Here we have 10 single layers, and we look for one with a work function of 5.391 eV, within 0.080 eV. The work function is calculated for one candidate at a time with PBEsol in the unnamed plane-wave code. The table below lists the mean nearest-neighbour distance for each candidate, taken from earlier calculations.

| candidate | mean nearest-neighbour distance (Å) |
|---|---|
| ZrHfTaSe6 | 2.62 |
| NiPd5Br2 | 2.64 |
| TiPS3 | 2.14 |
| ZrTiVS6 | 2.39 |
| MnFeCl4 | 2.45 |
| TaRhSe4 | 2.49 |
| NbO2 | 2.06 |
| FeNiO4 | 1.86 |
| VSe2 | 2.46 |
| ZrWS4 | 2.44 |

Earlier results for single layers show that those with a larger mean nearest-neighbour distance mostly have a smaller work function. We use this to guide our choice. The first candidate is VSe2, which gives 5.027 eV. The value is below the target. We move to a smaller mean nearest-neighbour distance and pick ZrTiVS6, with 2.39 Å, which gives 5.736 eV. A straight line through the last two results puts the target at a mean nearest-neighbour distance of about 2.42 Å. Of the crystals left, ZrWS4 comes nearest, with 2.44 Å, and it gives 5.372 eV. This is the one we were after, with the target of 5.391 eV met, and the search ends after three runs.